The target is a mean nearest-neighbour distance of 1.9966 Å for Ca2Ni2O5 (P4/mmm), within 0.0008 Å, and the setting to find is the biaxial strain in the (110) plane. The runs used SG4 in VASP. Runs are possible only at 0, +1.2, +2.4 and +3.6 %.

I started at +3.6 %, which gives 2.0140 Å.

The value so far is too high. Since stretching a crystal usually moves its atoms apart, the next run was +1.2 %, which gave 2.0023 Å.

The last two runs give a linear estimate of about 0.0 %. The next run is at 0 %, the nearest setting, and gives 1.9970 Å.

0 % gives 1.9970 Å, which meets the target. The search took three runs.